## Determination of the strain along [111] under uniaxial stress at which AlRu (CsCl type) attains a specified volume per atom

Calculations with PBE in SIESTA 5.4.2 are carried out at several values of the strain along [111] under uniaxial stress until the volume per atom of AlRu (CsCl type) lies within 0.01 Å³ of 13.56 Å³. Only the settings -1, 0, +1 and +2 % may be used for the runs.

The initial run is made at +2 % and gives 13.78 Å³. The value so far is too high. Since stretching a crystal usually gives it more volume, the next setting is 0 %, which gives 13.63 Å³.

From the last two runs, a linear estimate puts the target at about -0.9 %. At -1 %, the nearest setting to this, the result is 13.56 Å³. That result lies within the tolerance, and the search is complete.